We want to find the pressure at which ReWSe3S (P3m1) has a volume per atom of 17.910 Å³, within 0.060 Å³. The runs are done with PBE+D3(BJ) in VASP. Keep in mind that calculations are available only at 0, 1, 2 and 4 GPa, so the answer has to be one of these settings.

The calculation at 1 GPa comes out at 18.672 Å³. So far the result is too high. Recall that pressure lowers the volume per atom. Following that, we try 2 GPa next and obtain 18.360 Å³. From the last two runs, a linear estimate gives roughly 3.4 GPa. The closest available choice is 4 GPa, where we find 17.871 Å³. That is close enough to the target of 17.910 Å³, and the search ends after three runs.